## Finding the strain along [001] under uniaxial stress that gives Mg2SiO4 (Imma) its target uniaxial stress

Task for Mg2SiO4 (Imma): tune the strain along [001] under uniaxial stress until the uniaxial stress hits 1.13 GPa, within 0.20 GPa. All runs use PET-OMAD-S in UPET. The only settings we can calculate are -1, -0.5, +0.5 and +1 %.

We begin with −0.5 %, which yields −1.10 GPa. The value so far is too low. Since more stretching needs more tensile stress, the next run moves to +0.5 %, which gives 1.10 GPa. This meets the target of 1.13 GPa, so no further runs are needed.